Which of 9 crystals of space group P-3m1 has a density of 4.59 g/cm³, to within 0.30 g/cm³? To answer this, the density is calculated candidate by candidate with r2SCAN, using the unnamed code.

For every candidate the mean atomic mass is known in advance, and it is given in the table below.

```json
[
  {"candidate": "LiTiS2", "mean atomic mass (u)": 29.73},
  {"candidate": "Ba2SrCaNb2O9", "mean atomic mass (u)": 48.81},
  {"candidate": "W2Mo", "mean atomic mass (u)": 154.54},
  {"candidate": "Zr4Al2CN", "mean atomic mass (u)": 55.61},
  {"candidate": "Li2SnN2", "mean atomic mass (u)": 32.12},
  {"candidate": "TiAl", "mean atomic mass (u)": 37.42},
  {"candidate": "AlCu2Pt", "mean atomic mass (u)": 87.29},
  {"candidate": "Cd2PbSe2S", "mean atomic mass (u)": 103.67},
  {"candidate": "CaMg2N2", "mean atomic mass (u)": 23.34}
]
```

Earlier results for crystals of space group P-3m1 show that those with a higher mean atomic mass mostly also have a higher density, and this guides the choice of the next candidate. As the first candidate we take LiTiS2. Its density comes out at 3.11 g/cm³. This is too low, so the next candidate should have a higher mean atomic mass. We choose TiAl, whose mean atomic mass is 37.42 u, and obtain 3.73 g/cm³. The result is below the target, so we continue with Ba2SrCaNb2O9, a candidate with a higher mean atomic mass (48.81 u), and obtain 5.30 g/cm³. With the target set at 4.59 g/cm³, the computed values and the rule behind the search indicate that the crystal sought should have a mean atomic mass somewhere between 37.42 u and 48.81 u. None of the untried candidates lies in that range, so the search ends after three runs. The result that came nearest was 5.30 g/cm³, obtained for Ba2SrCaNb2O9.